Calculations with LDA, done in VASP, are used to find the pressure at which the change in volume per atom of Ni3Sn2S2 (R-3m) comes to -4.28 %, within a tolerance of 0.40 %. For reference, the available settings are 5, 10, 15 and 20 GPa, and no others.

Starting at 10 GPa, the calculation gives -7.96 %. The value is below the target, and a single run cannot tell the direction, so we try 15 GPa next. The result is -10.72 %. From the last two runs, a linear estimate gives roughly 3.3 GPa. The next run is at 5 GPa, the nearest available setting, with a result of -4.52 %. That is close enough to the target of -4.28 %, and the search stops here.